### Searching crystals with the spinel structure for a crystal with a given maximum zone-centre phonon frequency without LO shift

We search 10 crystals with the spinel structure for one with a maximum zone-centre phonon frequency without LO shift of 786.5 cm⁻¹, within 10.0 cm⁻¹, and calculate the maximum zone-centre phonon frequency without LO shift with MACE-MPA-0 in MACE for one candidate at a time.

For each candidate, the bulk modulus is already known from earlier calculations:

| candidate | bulk modulus (GPa) |
|---|---|
| ZnCo2Se4 | 87 |
| CaY2Se4 | 43 |
| La2CdS4 | 52 |
| ZnFe2Se4 | 59 |
| V2ZnSe4 | 67 |
| In2CuO4 | 110 |
| Co2CuTe4 | 71 |
| FeCo2S4 | 152 |
| Hf2SiN4 | 259 |
| Sc2CdO4 | 132 |

The search relies on earlier results for crystals with the spinel structure, in which a higher bulk modulus mostly comes with a higher maximum zone-centre phonon frequency without LO shift.

Our first calculation, for FeCo2S4, yields a maximum zone-centre phonon frequency without LO shift of 369.7 cm⁻¹. To bring the value up, we take Hf2SiN4, a crystal with a higher bulk modulus of 259 GPa. The result is 789.7 cm⁻¹. This crystal is the one the search looks for, so it ends here.